In2AuSb2 (P-1): finding the biaxial strain in the (001) plane that gives a chosen mean nearest-neighbour distance

Which biaxial strain in the (001) plane brings the mean nearest-neighbour distance of In2AuSb2 (P-1) to 2.8714 Å, within 0.0010 Å? Calculations with PET-OMAD-S, carried out in UPET 0.3.1, settle this. Calculations can be run only at the settings -1.5, -0.75, 0, +0.75 and +1.5 %.

The search starts at 0 %, where the value is 2.8678 Å.
At this stage the value is too low. Because stretching a crystal usually moves its atoms apart, the search moves to +1.5 %. The result is 2.8798 Å.
A straight line through the last two runs reaches the target at about +0.45 %. The nearest available setting is +0.75 %, and it gives 2.8744 Å.
The search therefore finds no suitable setting. The target of 2.8714 Å lies between the results of the adjacent settings 0 % and +0.75 %. Both lie outside the tolerance. The closer one is +0.75 %, which yields 2.8744 Å. Interpolating linearly between the two gives about +0.41 %.